Here is our question. At which strain along [001] under uniaxial stress does the volume per atom of Al2GaIn3As3P3 (Cm) reach 24.81 Å³, within 0.02 Å³? We answer it with PBE calculations in CP2K 2026.2. Only the following settings can be chosen for a run: -3, -2, -1 and 0 %.

First we try 0 %. We obtain 25.17 Å³. The current value is too high. Here the physics helps, since stretching a crystal usually gives it more volume. The next setting is therefore -1 %. It gives 25.04 Å³.

The last two runs define a straight line. That line hits the target near -2.8 %. We run at -3 %, the nearest setting, and obtain 24.80 Å³. We have hit the target within the tolerance. The search is over.